# Tuning the volume per atom of AuSn (NiAs type) through the strain along [11-20] under uniaxial stress

The target is a volume per atom of 22.565 Å³ for AuSn (NiAs type). A deviation of up to 0.005 Å³ is acceptable. We change the strain along [11-20] under uniaxial stress and calculate with PBEsol in VASP. Only the following settings can be chosen for a run: -2, -1, 0, +1 and +2 %.

We begin at +2 %. The first run gives 22.591 Å³.

The current value is too high. Here the physics helps, since stretching a crystal usually gives it more volume. The next setting is therefore 0 %. It gives 22.544 Å³.

A linear estimate from the last two runs points to about +0.9 %. We cannot use that exact value. The closest setting is +1 %, and it gives 22.564 Å³.

This value lies within the tolerance. The search ends after three runs.

The next table repeats each run from the steps above. The rows follow the order of the runs.

```
strain (%)  volume per atom (Å³)
2                         22.591
0                         22.544
1                         22.564
```